Among 14 crystals that contain antimony, we look for one whose minimum direct gap comes to 1.027 eV, allowing 0.090 eV either way. We calculate the minimum direct gap with LDA in SIESTA, one crystal at a time. These calculations did not relax the structures themselves. The structures had already been relaxed with PBE+D3(BJ). The following table gives the mean atomic mass of each candidate. These values are known before the search begins.

<table>
<tr><th>candidate</th><th>structure</th><th>mean atomic mass (u)</th></tr>
<tr><td>BiSb3Te4Se2</td><td>R3m</td><td>124.26</td></tr>
<tr><td>Sb4Te3S3</td><td>Cm</td><td>96.60</td></tr>
<tr><td>Sb2O3</td><td>Fdd2</td><td>58.30</td></tr>
<tr><td>TaSbF8</td><td>P2/m</td><td>45.47</td></tr>
<tr><td>Bi3SbTe6</td><td>Pm</td><td>151.43</td></tr>
<tr><td>Nb2PbSb2O9</td><td>I4/mmm</td><td>55.75</td></tr>
<tr><td>InSb2Se4Br</td><td>C2/m</td><td>94.27</td></tr>
<tr><td>SbSI</td><td>Pnma</td><td>93.57</td></tr>
<tr><td>BiSbTe2S</td><td>Cm</td><td>123.60</td></tr>
<tr><td>BiSb3Te3Se3</td><td>Pm</td><td>119.40</td></tr>
<tr><td>ScBi2SbTe6</td><td>R3m</td><td>135.03</td></tr>
<tr><td>TaSbCl8</td><td>P2/m</td><td>58.63</td></tr>
<tr><td>Sc2BiSbTe2Se4</td><td>Cm</td><td>99.17</td></tr>
<tr><td>Bi3SbTe6</td><td>R3m</td><td>151.43</td></tr>
</table>

When we choose among the candidates, a pattern from earlier results helps. In crystals that contain antimony, those with a higher mean atomic mass mostly have a smaller minimum direct gap. First we take TaSbF8, for which the minimum direct gap is 2.507 eV. The result is above the target. Moving to a higher mean atomic mass leads to Sc2BiSbTe2Se4, whose mean atomic mass is 99.17 u. The calculation gives 0.452 eV. Joining the last two results with a straight line points to a mean atomic mass near 84.14 u. We choose SbSI, whose mean atomic mass of 93.57 u is closest, and get 1.503 eV. Since the value exceeds the target, the next candidate should have a higher mean atomic mass. The calculation for Sb4Te3S3, whose mean atomic mass is 96.60 u, gives 0.226 eV. Since the value is too low, a crystal with a lower mean atomic mass is chosen next. This is InSb2Se4Br, with 94.27 u, and it gives 0.965 eV. This matches the target of 1.027 eV, so this crystal is the one we were looking for. The search took five runs.